Tuning the mean nearest-neighbour distance of Si3N4 (I-43d) through the biaxial strain in the (111) plane

The target for Si3N4 (I-43d) is a mean nearest-neighbour distance of 1.7710 Å, within 0.0030 Å. The setting to find is the biaxial strain in the (111) plane, and PBE calculations in the unnamed code are used for it. Calculations can be done at -3, -1.5, 0, +1.5 and +3 % and at no other setting.

We start at 0 % and get 1.7565 Å. So far the result is too low. We know that stretching a crystal usually moves its atoms apart. That points to +3 %, which gives 1.7728 Å. Close enough to the target of 1.7710 Å. The search ends after two runs.